The task is to pick out, from 8 crystals of space group P4/mmm that contain carbon, one with a density of states near the Fermi level of 0.341 states/eV per atom within 0.008 states/eV per atom. The candidates are calculated singly with optB86b-vdW in VASP.

Here is the volume per atom of every candidate, as found in earlier calculations.

```
candidate	volume per atom (Å³)
HfNbC2	11.83
TaNbC2	11.25
TaMoC2	10.75
ZrTaC2	11.93
TaCrC2	10.21
TaWC2	10.77
TiTaC2	10.65
TaVC2	10.20
```

Earlier results for crystals of space group P4/mmm that contain carbon show that those with a larger volume per atom mostly have a lower density of states near the Fermi level. We use this to guide the choice.

1. First up is HfNbC2, with a density of states near the Fermi level of 0.307 states/eV per atom.
2. To bring the value up to the target, we chose a crystal with a smaller volume per atom, namely TaWC2 at 10.77 Å³. The result is 0.406 states/eV per atom.
3. Too high. Going to a larger volume per atom, we tried TaNbC2 (11.25 Å³) and got 0.343 states/eV per atom.

That matches the target of 0.341 states/eV per atom, so this crystal is our answer and the search is done.